**Selecting from films with (100) faces by electron affinity**

Question: which of 12 films with (100) faces has an electron affinity of 4.249 eV, within 0.040 eV? The electron affinity is calculated for one candidate at a time with LDA in CP2K 2026.2. Before these calculations, each structure was relaxed with r2SCAN.

Band gap of each candidate, from earlier calculations:

| candidate | crystal structure | film | band gap (eV) |
|---|---|---|---|
| In3SbAsP(100) | Imm2 | 8.7 Å | 0.54 |
| In5As4P(100) | I-4m2 | 8.6 Å | 0.82 |
| SiSn(100) | Imm2 | 8.4 Å, H-capped | 1.16 |
| GaIn3Te2Se2(100) | C2 | 4.1 Å | 1.30 |
| Zn5TeS4(100) | I-4m2 | 5.9 Å | 1.38 |
| Si3GeSn2(100) | Imm2 | 4.1 Å, H-capped | 1.26 |
| CsCSN(100) | Pnma | 12.3 Å | 3.91 |
| GaAlN2(100) | Pca2_1 | 10.9 Å | 2.18 |
| YSc2InN4(100) | I4/mmm | 9.3 Å | 0.92 |
| Zn5SeS4(100) | Imm2 | 3.8 Å | 2.79 |
| In3As2P(100) | Imm2 | 4.3 Å | 1.61 |
| ZnCdHgTe3(100) | Imm2 | 9.0 Å | 1.14 |

The choice of candidate relies on earlier results for films with (100) faces, in which a larger band gap mostly came with a smaller electron affinity. The first candidate, Zn5SeS4(100), gives 3.312 eV. Since the value is below the target, In3As2P(100) follows, with its smaller band gap of 1.61 eV. It gives 3.719 eV. Being below the target, this result points to a crystal with a smaller band gap. YSc2InN4(100), whose band gap is 0.92 eV, gives 3.168 eV. Against the rule of thumb, YSc2InN4(100) lands further from the target. The band gap alone does not decide the result. A smaller band gap should raise the result. Candidate In3SbAsP(100) (0.54 eV) gives 4.281 eV. This crystal is the one sought. Search complete.